The aim here is to find at which biaxial strain in the (001) plane the minimum direct gap of SrCaTi2O6 (P4mm) comes to 2.022 eV, within 0.020 eV. I answer this with PBEsol calculations in VASP. Calculations can be carried out only at the following settings: 0, +1.2, +2.4 and +3.6 %.

The first run, at 0 %, gave 2.403 eV. Starting from an extreme setting gave a value that was too high. With every remaining setting on one side, +2.4 % was tried next, and the result was 2.067 eV.

The value moved toward the target without reaching it. I therefore continued to +3.6 % and obtained 2.019 eV. This is close enough to 2.022 eV to fall within the tolerance, so no further runs were needed. From the runs performed, I estimate that exactly 2.022 eV corresponds to about +3.53 %.

Below, each of the runs described above appears in the order in which I performed it.

```
strain (%)  minimum direct gap (eV)
0                             2.403
2.4                           2.067
3.6                           2.019
```